Calculations with PBE in GPAW 26.7.0, done one candidate at a time, were used to find which of 13 films that contain aluminium has a band gap of 1.508 eV, within 0.060 eV.

The mean nearest-neighbour distance of each candidate is known from earlier calculations:

| candidate | crystal structure | film | mean nearest-neighbour distance (Å) |
|---|---|---|---|
| AlInO3(11-20) | R3c | 5.2 Å | 1.9312 |
| AlInP2(11-20) | R3m | 4.1 Å | 2.3667 |
| AlP(110) | zinc blende | 7.8 Å | 2.3487 |
| GaAlAs2(11-20) | P3m1 | 10.1 Å | 2.4649 |
| Al3AsP2(010) | Imm2 | 5.9 Å | 2.3769 |
| Ti2AlCu(110) | Pmmm | 7.0 Å | 2.6765 |
| AlIn2SbAs2(11-20) | P3m1 | 6.6 Å | 2.6037 |
| CaAl2Si2(11-20) | – | 8 Å, Ca at the surface | 2.5844 |
| Al4CuIr(100) | I422 | 12.2 Å | 2.5120 |
| SrAlGe(11-20) | P-6m2 | 8.7 Å | 2.7927 |
| Al2WMoSi2(010) | – | 8 Å, Al at the surface | 2.6058 |
| AlGeAsSe(110) | P4/mmm | 13.7 Å | 2.6380 |
| InAlN2(11-20) | P3m1 | 5.0 Å | 1.9178 |

Among films that contain aluminium, a larger mean nearest-neighbour distance has mostly gone with a smaller band gap in earlier results, so the search uses that. The first run, for AlIn2SbAs2(11-20), gives 0.515 eV. Since the value is too low, a smaller mean nearest-neighbour distance is needed. AlP(110), with 2.3487 Å, gives 1.429 eV. Too low, so next a crystal with a smaller mean nearest-neighbour distance: AlInO3(11-20) (1.9312 Å), which gives 1.507 eV. This crystal meets the target within the tolerance. Total: three runs.